Finding a wanted effective hole mass among crystals of space group C2/m

The task is to find which of 11 crystals of space group C2/m has an effective hole mass of 1.552 mₑ, within 0.070 mₑ. The effective hole mass is calculated for one candidate at a time, with r2SCAN in the unnamed plane-wave code. Each candidate already has a calculated band gap. The values are as follows.

| candidate | band gap (eV) |
|---|---|
| Ca2LaTaO6 | 3.943 |
| Ca3ZrHf2N6 | 0.849 |
| Na7Ag2P3 | 0.614 |
| Ba2Nb2O7 | 4.811 |
| ScZn2Al2InO8 | 3.384 |
| Si3SnO8 | 4.323 |
| Y3Sc2InN6 | 1.076 |
| Y3Sc2GaN6 | 0.880 |
| Y2Sc2InN5 | 1.154 |
| Y3Sc2AlN6 | 0.689 |
| Ti3GeO8 | 1.855 |

Earlier results for crystals of space group C2/m show a trend. Those with a larger band gap mostly have a larger effective hole mass. This guides the choice. The rule applies only to crystals of space group C2/m.

The opening candidate is Y3Sc2GaN6, with a result of 0.430 mₑ. That is too low. The next candidate has a larger band gap. It is ScZn2Al2InO8, with a band gap of 3.384 eV. It gives 1.530 mₑ. The match is found. The search ends here, after two runs.